Here the task was to find, among 13 crystals that contain nitrogen, a crystal with a mean nearest-neighbour distance of 1.509 Å (tolerance 0.030 Å). We worked through them one by one with MACE-MPA-0+D3(BJ) calculations in MACE.

This was the mean atomic mass we already knew for each candidate:

```
candidate   structure  mean atomic mass (u)
Sc3Ga2N5         C2/m                  34.4
Hf3N4           Fd-3m                  84.5
YSc2N3           C2/m                  36.8
BaCSNCl        P2_1/m                  46.2
Y2Sc3N5          C2/m                  38.3
GaIn4As4N        Imm2                  84.3
SiGeN2O            Cm                  28.9
InB3AsN3         Pmm2                  33.0
KTiCuN2         P-4m2                  35.7
ScGa2N3          P3m1                  37.7
InB3PN3          Pmm2                  27.5
ZrHfW2N4O4         Cm                  63.1
AlB3N4           Imm2                  14.4
```

The choice was guided by earlier results for crystals that contain nitrogen, where those with a higher mean atomic mass mostly also had a larger mean nearest-neighbour distance.

We picked YSc2N3 to start with, and it came out at 2.273 Å. Since the result was above the target, we moved to a lower mean atomic mass and took AlB3N4 (14.4 u), which gave 1.498 Å. That matched the target of 1.509 Å, and the search ended after two runs.